**Tuning the volume per atom of AlN (wurtzite) by biaxial strain in the (11-20) plane**

Problem: find the biaxial strain in the (11-20) plane for which the volume per atom of AlN (wurtzite) equals 10.486 Å³ within a tolerance of 0.030 Å³. Calculations use PBE+D3(BJ) in SIESTA 5.4.2. Consider only -4.5, -3, -1.5 and 0 %, since runs at any other setting are not possible here.

At -3 %, the calculation yields 10.083 Å³. The value so far is too low. Since stretching a crystal usually gives it more volume, the next setting is 0 %. It gives 10.472 Å³. This lies within the tolerance, and the search ends.